## Lu8Te (P-62m): setting the volume per atom by strain along [11-20] under uniaxial stress

The task: find the strain along [11-20] under uniaxial stress at which the volume per atom of Lu8Te (P-62m) comes to 28.288 Å³, within 0.020 Å³. The runs use r2SCAN in the unnamed code. We may pick from -3, -2, -1 and 0 %. No other setting can be run.

We start at -3 %. The result is 27.970 Å³.

Our value is too low. Because stretching a crystal usually gives it more volume, the search moves toward -1 %. That run gives 28.280 Å³.

The result matches 28.288 Å³ within the tolerance. We stop here.